The band gap of Ta2O5 (Pmm2) is to be brought to 1.78 eV, within 0.01 eV, by adjusting the biaxial strain in the (001) plane. Each run is a PW91 calculation in SIESTA 5.4.2. Structural relaxation had been carried out earlier with PBEsol. Only the settings 0, +1.2, +2.4 and +3.6 % may be used for the runs.

The search begins at 0 %, which gives 1.95 eV. At the extreme setting used first, the value was too high. This leaves only the settings on one side to be tried. The run at +1.2 % gives 1.87 eV.

Drawing a straight line through the two latest results gives roughly +2.6 %. The run is made at +2.4 %, the nearest available, and returns 1.78 eV. The search concludes at +2.4 %, where the value of 1.78 eV satisfies the target of 1.78 eV, after three runs.

Table of runs, in order of execution:

| strain (%) | band gap (eV) |
|---|---|
| 0 | 1.95 |
| 1.2 | 1.87 |
| 2.4 | 1.78 |